Films with (010) faces that contain sulfur: screening by ionisation energy

For 17 films with (010) faces that contain sulfur, the question is which one has an ionisation energy of 5.568 eV within 0.060 eV. Runs use PBEsol with GPAW, one crystal at a time.

Earlier calculations give the mean nearest-neighbour distance of each candidate, listed below.

```
candidate       crystal structure    film  mean nearest-neighbour distance (Å)
Zn2BeSeS2(010)               Imm2  11.1 Å                                2.181
AgBi2S3Cl(010)             P2_1/m   6.0 Å                                2.533
Bi4Te3S3(010)                  Cm   4.2 Å                                2.658
ZnCd3Se3S(010)                 Cm   6.2 Å                                2.460
CuBiS2(010)                  Pnma   3.9 Å                                2.278
MnCd2S3(010)                 Imm2   6.0 Å                                2.406
SnS(010)                     Pnma   6.0 Å                                2.494
Cs2HfS3(010)               P2_1/m   7.7 Å                                2.692
Au2S3(010)                   Fdd2   3.5 Å                                2.193
Si2P2S(010)                Cmc2_1   9.4 Å                                2.170
AlGaS3(010)                    Cm   3.6 Å                                2.226
GePbSeS(010)               Pmn2_1  11.5 Å                                2.615
Cu2GeS3(010)                   Cc  11.2 Å                                2.236
Ge4TeSeS2(010)                 Cm   5.9 Å                                2.446
Ge4Te2SeS(010)                 Cm  10.0 Å                                2.553
ZnCd2SeS2(010)               Imm2  18.2 Å                                2.397
InCuSeS(010)                   Cc  11.9 Å                                2.338
```

Among films with (010) faces that contain sulfur, a larger mean nearest-neighbour distance has mostly gone with a lower ionisation energy in earlier results. The choice of the next candidate relies on this, within films with (010) faces that contain sulfur only.

The search begins with Ge4TeSeS2(010), whose ionisation energy comes out at 4.825 eV.

Below target, so a smaller mean nearest-neighbour distance is needed. AlGaS3(010), at 2.226 Å, gives 5.584 eV.

This matches the target of 5.568 eV within the tolerance, so the crystal is the one looked for.